**Selection of a crystal from crystals that contain magnesium by its band gap**

The question is which of 13 crystals that contain magnesium has a band gap of 1.942 eV, within 0.100 eV. The band gap is calculated with G0W0@PBE in ABINIT, one candidate at a time. The crystal structures had been relaxed with PBE before these calculations. The candidates and their known mean atomic masses are as follows.

```
candidate         structure  mean atomic mass (u)
Mg2ZnO3               P-3m1                 27.00
MgZnO2                P-4m2                 30.42
MgTiO3     cubic perovskite                 24.03
MgZnCdS3               P3m1                 49.71
BaMg2Bi2              P-3m1                120.78
MgSiN2                 P3m1                 20.10
SrMg2Sb2              P-3m1                 75.95
MgZnS2                P-4m2                 38.45
CaMgAsI                Pmm2                 66.55
MgO                P6_3/mmc                 20.15
MgZn2O3               P-3m1                 33.84
Mg2TeS                 P3m1                 52.07
Mg3Se2S                P3m1                 43.82
```

The choice of candidates relies on earlier results for crystals that contain magnesium. There, the band gap mostly falls as the mean atomic mass rises. Those with a higher mean atomic mass mostly have a smaller band gap.

Run 1: MgTiO3. Result: 2.258 eV. Since the value is too high, MgZnO2 follows. Its mean atomic mass of 30.42 u is higher. The calculation gives 3.496 eV. The step to MgZnO2 went the wrong way. The mean atomic mass is therefore not the only factor. Since the value is too high, SrMg2Sb2 follows. Its mean atomic mass of 75.95 u is higher. The calculation gives 1.616 eV. The last two results define a straight line. It reaches the target near a mean atomic mass of 68.05 u. CaMgAsI is the nearest candidate left, at 66.55 u. It gives 1.955 eV. This crystal matches the target of 1.942 eV. The search is complete after four runs.